# Exercise: the biaxial strain in the (110) plane that gives Ba2TaInO6 (P4/mmm) a chosen minimum direct gap

Exercise: at which biaxial strain in the (110) plane does the minimum direct gap of Ba2TaInO6 (P4/mmm) reach 1.78 eV, within 0.01 eV? Calculations with PBE in SIESTA 5.4.2 answer this. Before these calculations, the crystal structures were relaxed with PBEsol. The available settings are limited to -1.5, -1, -0.5 and 0 %.

Start at 0 %: the result is 1.96 eV. An end setting was used first and its value is too high. Only one side is left to search, and -0.5 % comes next, with 1.91 eV. A linear estimate gives about -1.80 %. The nearest setting that can be run is -1.5 %. It gives 1.78 eV. The result meets the target 1.78 eV within the tolerance, so no further run is needed.